Which of 12 crystals that contain rubidium has a minimum direct gap of 2.045 eV, within 0.100 eV, is examined here with LDA in Quantum ESPRESSO 7.5, the minimum direct gap being calculated for one candidate at a time. The calculations were carried out on structures that had already been relaxed with PBEsol. The following table gives the mean atomic mass of every candidate, which is known in advance.

```
candidate	structure	mean atomic mass (u)
RbAlO2	Fd-3m	36.1
RbHf2InO6	P4/mmm	65.3
RbKHg2F6	P4/mmm	64.0
RbYCdN2	P222	63.0
RbKCd2F6	P4/mmm	46.3
RbHf2AlO6	P4/mmm	56.5
Rb3Ca2Cl7	I4/mmm	48.7
RbHf2GaO6	P4/mmm	60.8
Rb2CaH4	I4/mmm	30.7
Rb2PtCl6	Fm-3m	64.3
RbLaSe2	R-3m	95.6
Rb2Ti2Cu2PN3	Fmm2	46.7
```

Among crystals that contain rubidium, a higher mean atomic mass has been found in earlier results to go mostly with a smaller minimum direct gap, and the selection was guided accordingly.

1. The first crystal examined is RbKHg2F6, and its minimum direct gap is 2.191 eV.
2. To lower the result, a crystal with a higher mean atomic mass is selected: RbHf2InO6 (65.3 u). Its calculation yields 1.554 eV.
3. This result is too low, so a crystal with a lower mean atomic mass is taken next: Rb2PtCl6, with a mean atomic mass of 64.3 u. It gives 1.711 eV.

After three runs, the search was concluded without a match. A mean atomic mass between 64.0 u and 64.3 u is indicated for the sought crystal by the guiding rule and the data collected, but no untried candidate lies within that range. The nearest result was that of RbKHg2F6, 2.191 eV.